The question here is which strain along [0001] under uniaxial stress brings the effective hole mass of Si7GeC8 (P3m1) to 0.67 mₑ within 0.01 mₑ. It is answered with r2SCAN calculations in VASP. The crystal structures had been relaxed with PBE before these calculations. The choice is limited to -2.25, -1.5, -0.75 and 0 %, because runs were possible only at these settings.

We start at 0 %, which gives 0.59 mₑ. With the first run at the limit of the range and its value too low, only the settings on the far side were left to try. −1.5 % came next and gave 0.63 mₑ.

The value approached the target but did not reach it, so −2.25 % is tried next and gives 0.70 mₑ. The neighbouring settings −2.25 % and −1.5 % gave results on either side of 0.67 mₑ, but neither came within the tolerance. The closer of the two was −2.25 %, with 0.70 mₑ. A straight line between the two results reaches 0.67 mₑ at about −1.93 %.

The table below lists all runs described above, in the order in which they were made.

```
strain (%)  hole mass (mₑ)
0                     0.59
−1.5                  0.63
−2.25                 0.70
```